Aim: find the share of Mo replaced by W at which HfTa2Mo3C6 (Pm) has a lattice parameter c of 7.664 Å, within 0.001 Å. Method: PBEsol, run in VASP 6.6.1. The available settings are 0, 33.3, 66.7 and 100 %, and no others.

At 100 %, the first calculation gives 7.672 Å. Since the first run sat at the edge of the available settings and its value was too high, the remaining settings all lie on one side. Of these, 66.7 % is tried next and gives 7.664 Å. The result is within the tolerance. The search is complete after two runs.